To find which of 13 crystals that contain rubidium reaches a minimum direct gap of 8.23 eV to within 0.20 eV, candidates were calculated in turn using rSCAN as implemented in Quantum ESPRESSO. The underlying structures are those obtained from an earlier relaxation with r2SCAN.

Each candidate's mean atomic mass, which is known in advance, appears in the following table.

```
candidate  structure  mean atomic mass (u)
RbAgCl2        P-3m1                    66
RbKCa2F6       Fm-3m                    32
RbCdBr3       P6_3mc                    88
RbKMg2F6       Fm-3m                    29
RbCdI3        P6_3mc                   116
RbKCd2F6       Fm-3m                    46
RbIO3            R3m                    52
RbNbO3          P4mm                    45
RbCdCl3       P6_3mc                    61
RbO3F            R3m                    30
RbNbO3          Amm2                    45
Rb2PtI6        Fm-3m                   125
CsRbZrF6       P-3m1                    47
```

Earlier results for crystals that contain rubidium show that those with a higher mean atomic mass mostly have a smaller minimum direct gap, and this trend guided the choice. The search begins with RbNbO3 (Amm2), which gives 3.63 eV. The value being too low, the search turns to RbKMg2F6, which has a lower mean atomic mass (29 u). Its calculated value is 8.26 eV. RbKMg2F6 meets the target with 8.26 eV, after two runs.